At which pressure does the density of MgZnSn2O4 (P4/nmm) come to 5.918 g/cm³? The tolerance is 0.020 g/cm³. Runs are done with MACE-MPA-0+D3(BJ) in MACE 0.3.16. The choice is limited to 0, 1, 2, 3 and 4 GPa. Runs at other settings are not possible.

At 0 GPa, the first calculation gives 5.533 g/cm³. Current value: too low. Since pressure raises the density, the search moves toward 1 GPa. The run at 1 GPa gives 5.640 g/cm³. The last two points on a straight line give about 3.6 GPa for the target. The run goes to 4 GPa, the nearest option, and gives 5.910 g/cm³. This is within the tolerance. The search ends here.